Exercise: at which biaxial strain in the (001) plane does the strain normal to the plane of Al2Ga2As3P (P-4m2) reach 0.85 %, within 0.09 %? We answer this with calculations using r2SCAN in the unnamed code. Only the following settings can be computed: -1, -0.5, +0.5 and +1 %.

Start with -0.5 %. The calculation returns 0.44 %. We have a value that is too low. It is known that a crystal that is stretched in a plane usually gets thinner across it. This points to -1 % as the next setting. That run gives 0.90 %.

The run at -1 % gives 0.90 %, within the tolerance. The answer is -1 %, found after two runs. Between the runs, interpolation puts the exact value of 0.85 % at about -0.946 %.